A worked example: the volume per atom of Ti3VC2N2 (R-3m) as a function of the share of Ti replaced by Zr

The task: find the share of Ti replaced by Zr at which Ti3VC2N2 (R-3m) has a volume per atom of 9.603 Å³, give or take 0.100 Å³. Calculations with PBE, run in VASP, will answer it. You cannot pick any value you like here. Runs are possible at 0, 33.3, 50, 83.3 and 100 %, and at no other settings.

At 50 %, the first run comes out at 10.683 Å³. Too high so far. One run is not enough to tell the direction, so the next calculation is at 0 %, giving 9.575 Å³. That is within the tolerance of the target, so the search is finished. By interpolating between the runs, we estimate that exactly 9.603 Å³ is reached at about 1.3 %.